The biaxial strain in the (001) plane is to be found at which ZrW2 (cubic Laves) has a minimum optical phonon frequency of 78 cm⁻¹, within 1 cm⁻¹. Calculations are done with EAM in LAMMPS. Runs are restricted to the settings -3.6, -2.4, -1.2 and 0 %.

The first run is made at 0 %. Result: 87 cm⁻¹. An extreme setting was used first and produced a result above the target. Only one side of the range is left to search. -1.2 % gave 86 cm⁻¹.

The last change moved toward the target without reaching it. At -3.6 %, further along, 78 cm⁻¹ is obtained. This is within the tolerance of the target, and the search ends.